The mean nearest-neighbour distance of SrSnO3 (cubic perovskite) as a function of strain along [111] under uniaxial stress

Using PBEsol in CP2K, we search for the strain along [111] under uniaxial stress that gives SrSnO3 (cubic perovskite) a mean nearest-neighbour distance of 2.210 Å, within a tolerance of 0.001 Å. In this set of calculations, runs are possible at -2, -1, 0, +1 and +2 % and nowhere in between.

Starting at +1 %, we obtain 2.222 Å. The current value is too high. From physics, stretching a crystal usually moves its atoms apart, so the search moves on to 0 %. The result is 2.221 Å. Still short of the target, so we push on to −1 %, which gives 2.215 Å. A straight line through the last two runs reaches the target at about −1.8 %. The nearest available setting is −2 %, and it gives 2.209 Å. That meets the target, so we stop after four runs.